Target: a minimum direct gap of 4.92 eV, within 0.10 eV, among 16 crystals that contain hafnium. Each candidate is calculated in turn using r2SCAN in GPAW.

Earlier calculations supply the formation energy for the candidates, tabulated here.

```
candidate	formation energy (eV/atom)
HfO2 (I4_1/amd)	-3.761
Sr3HfPb2O9 (Cmmm)	-2.428
Zr3HfO8 (Amm2)	-3.745
HfTeH2O6 (R-3)	-1.650
HfCoBi (half-Heusler)	-0.351
Ba2HfTiO6 (Fm-3m)	-3.501
Ba2HfTiO6 (P4mm)	-3.503
ZrHfO4 (I4_1/a)	-3.746
HfSi2GeO8 (P-1)	-2.682
HfC (zinc blende)	-0.496
Sr3ZrHf2O9 (P4/mmm)	-3.593
Ba2HfTiO6 (Amm2)	-3.501
HfTi2SiO8 (Immm)	-3.208
Zr3Hf2O10 (C2/m)	-3.714
CaHf2SnO6 (Amm2)	-3.086
Ba3HfTi2O9 (P4/mmm)	-3.444
```

For crystals that contain hafnium, earlier data link a higher formation energy to a smaller minimum direct gap in most cases, and this steers the selection.

Starting with Sr3ZrHf2O9, the calculated minimum direct gap is 4.39 eV.

Below target. Next is HfO2, whose formation energy is lower, at -3.761 eV/atom. It returns 5.29 eV.

As the value is above the target, Zr3Hf2O10 is chosen next for its higher formation energy of -3.714 eV/atom. It yields 4.13 eV.

The result falls short, so a lower formation energy is tried: ZrHfO4, at -3.746 eV/atom, gives 4.90 eV.

Close enough to 4.92 eV, so this crystal is the one looked for.